# The Debye temperature of crystals of space group R3m and the search for a target value

This section identifies which of 12 crystals of space group R3m has a Debye temperature of 251.8 K, within 7.0 K. We calculated candidates one by one with PBE in CP2K.

The table lists the mean atomic mass of each candidate, which was already known.

| candidate | mean atomic mass (u) |
|---|---|
| Li3NbTe3S | 66.07 |
| In2AsP | 83.88 |
| BaTiS3 | 56.28 |
| MgGeN2 | 31.24 |
| SiSn2Pb7 | 171.59 |
| SiGe7Sn2 | 77.39 |
| AlInSbP | 73.63 |
| ScAgS2 | 54.24 |
| LiGaS2 | 35.20 |
| SiGe2Pb | 95.14 |
| AlIn3Sb2P2 | 84.61 |
| ZnCdTe2 | 108.25 |

Among crystals of space group R3m, a higher mean atomic mass mostly goes with a lower Debye temperature, according to earlier results. This trend guided the search.

The first calculation, for ZnCdTe2, gives 184.1 K.

The result falls short of the target. AlIn3Sb2P2, with its lower mean atomic mass of 84.61 u, gives 238.1 K.

The linear estimate for the mean atomic mass is 78.61 u. Among those left, SiGe7Sn2 is closest, at 77.39 u. Its value is 301.4 K.

The result exceeds the target. In2AsP, with its higher mean atomic mass of 83.88 u, gives 256.6 K.

This is the crystal that was sought.